We look for a band gap of 2.08 eV, within 0.10 eV, among 11 crystals that contain aluminium. The candidates are calculated one after the other with PBEsol, run in the unnamed code. We start from what is known. The following table lists the mean atomic mass of each candidate.

| candidate | mean atomic mass (u) |
|---|---|
| ZrAl2PbO6 (R32) | 44.84 |
| CaZrAl2O6 (R32) | 28.13 |
| AlAs (wurtzite) | 50.95 |
| Al4CuW (I4/mmm) | 59.22 |
| BaZrAl2O6 (R32) | 37.85 |
| SrZrAl2O6 (R32) | 32.88 |
| Al2O3 (Cmc2_1) | 20.39 |
| AlInIr6 (P4/mmm) | 161.89 |
| AlP (P6_3/mmc) | 28.98 |
| GaAlAs2 (P3m1) | 61.64 |
| Al3InAs4 (P-43m) | 61.93 |

For crystals that contain aluminium, earlier results suggest a pattern. Where the mean atomic mass is higher, the band gap is mostly smaller. We let this guide the search.

Our first calculation is for AlInIr6. The band gap is 0.00 eV. The value is below the target. We therefore choose Al3InAs4, which has a lower mean atomic mass of 61.93 u, and obtain 1.31 eV. The result falls short of the target. So we look for a lower mean atomic mass and take ZrAl2PbO6, with 44.84 u. Its result is 2.12 eV. This is within the tolerance of the target, so this crystal is the one we were looking for.